**The biaxial strain in the (001) plane at which MgZn3S4 (Pmm2) reaches a desired band gap**

At which biaxial strain in the (001) plane does the band gap of MgZn3S4 (Pmm2) reach 2.047 eV, within 0.010 eV? Calculations with PBE in GPAW answer this. Each candidate setting must come from this list: 0, +1, +2 and +3 %.

Starting at 0 %, we get 2.268 eV. The search starts at an extreme setting, and the value there is too high. That leaves only one direction to go. Setting +2 % comes next and yields 2.120 eV.

Drawing a straight line through the two latest points puts the target near +3.0 %. At +3 %, the nearest setting we can use, the value is 2.043 eV. This result lies close enough to the target of 2.047 eV, and the search ends after three runs.